The search covers 11 films with (110) faces and looks for an ionisation energy of 8.7 eV within 0.1 eV. Each candidate is calculated in turn with HSE03 in VASP. Before these calculations, each structure was relaxed with PBE. Each candidate's band gap, as obtained in earlier calculations, is given here.

| candidate | crystal structure | film | band gap (eV) |
|---|---|---|---|
| Ga2SbP(110) | Pmn2_1 | 10.7 Å | 1.3 |
| Mg4SnPb(110) | – | 10 Å, Sn at the surface | 0.3 |
| Rb2KScH6(110) | Fm-3m | 13.0 Å | 3.7 |
| BN(110) | zinc blende | 6.4 Å | 3.4 |
| InCuTe2(110) | I-42d | 8.9 Å | 1.3 |
| GaSb(110) | zinc blende | 6.6 Å | 0.5 |
| AlN(110) | zinc blende | 4.7 Å | 2.5 |
| TiS2(110) | Pca2_1 | 12.7 Å | 1.2 |
| Li3As(110) | Fm-3m | 10.8 Å | 1.4 |
| Mg2As2O7(110) | C2/m | 15.5 Å | 4.8 |
| RbKIBr(110) | P4/mmm | 10.6 Å | 4.8 |

Among films with (110) faces, earlier results show that a larger band gap mostly goes with a higher ionisation energy. This guides the choice of candidates.

Starting with Li3As(110), the result is 4.3 eV. Too low. A candidate with a larger band gap is next, Mg2As2O7(110) (4.8 eV), which gives 8.7 eV. The search stops here, since this crystal matches 8.7 eV.